The aim here is to find the biaxial strain in the (0001) plane at which ZrHfTi2Se8 (P3m1) attains a density of 5.944 g/cm³, to within 0.010 g/cm³. The answer comes from calculations with r2SCAN+D3(BJ), run in VASP. Calculations are available only at the following settings: -1, 0, +1 and +2 %.

Starting at +2 % gives a value of 5.686 g/cm³.

It is well established that stretching a crystal usually lowers its density. As the current result was too low, the setting +1 % was the sensible next choice, and it returned 5.770 g/cm³.

A straight line through the last two runs reaches the target at about −1.1 %. The nearest available setting is −1 %, which gives 5.942 g/cm³.

That is within the tolerance. The answer is −1 %, where the calculation gives 5.942 g/cm³.